Here 9 crystals of the Cu3Au type are screened for a transverse speed of sound of 4.857 km/s, within 0.080 km/s. The transverse speed of sound of each candidate is computed separately with PBEsol in VASP. The following table lists the mean atomic mass, which is known for every candidate.

\begin{tabular}{lr}
\hline
candidate & mean atomic mass (u) \\
\hline
Sc3Zn & 50 \\
CeSn3 & 124 \\
AgPt3 & 173 \\
Al3Rh & 46 \\
Mg3Sb & 49 \\
YAl3 & 42 \\
ScAl3 & 31 \\
FePd3 & 94 \\
NbCd3 & 108 \\
\hline
\end{tabular}

For crystals of the Cu3Au type, earlier results link mean atomic mass and transverse speed of sound. Those with a higher mean atomic mass mostly have a lower transverse speed of sound. This relation guides the choice.

1. The first candidate is FePd3. Its transverse speed of sound comes out as 2.656 km/s.
2. Being below the target, this calls for a candidate with a lower mean atomic mass. YAl3, at 42 u, gives 4.181 km/s.
3. A result that is too low calls for a lower mean atomic mass. The candidate ScAl3 has 31 u. It yields 4.864 km/s.

With this result, the target of 4.857 km/s is met within the tolerance. The crystal sought has thus been found.